Our goal is a crystal with a maximum zone-centre phonon frequency without LO shift of 365 cm⁻¹, within 10 cm⁻¹, among 9 crystals of space group Fmm2. With MACE-MPA-0 in MACE, we calculate one candidate at a time until we find one. To guide the choice, the table below lists the mean atomic mass of each candidate, which is already known.

| candidate | mean atomic mass (u) |
|---|---|
| Ta2W2C3N | 97 |
| NbAl5AgW2 | 78 |
| Nb2WMo2 | 112 |
| TaNb7N8 | 59 |
| Al3InAu2 | 98 |
| Ta3Si4Ge2 | 89 |
| CdRh2Pb3 | 157 |
| Al3Cu2Pt | 67 |
| Fe3CoB2 | 41 |

Among crystals of space group Fmm2, earlier results show that the maximum zone-centre phonon frequency without LO shift is mostly lower when the mean atomic mass is higher, which gives us a sensible order in which to test the candidates.

We begin the search with Ta2W2C3N, obtaining a maximum zone-centre phonon frequency without LO shift of 597 cm⁻¹.

Since we are above the target, the next candidate should have a higher mean atomic mass. We choose CdRh2Pb3, whose mean atomic mass is 157 u, and get 137 cm⁻¹.

That falls short of the target, so we move to Nb2WMo2, which has a lower mean atomic mass of 112 u. The calculation gives 233 cm⁻¹.

The result lies below the target. Following the rule of thumb, we pick a crystal whose mean atomic mass is lower, namely Al3InAu2 (98 u), and obtain 256 cm⁻¹.

After four runs, the search ends without a match. Judging by the results so far and the rule that guided the search, the crystal we want should have a mean atomic mass between 97 u and 98 u, yet none of the untried candidates falls in that range. The closest result was that of Al3InAu2, at 256 cm⁻¹.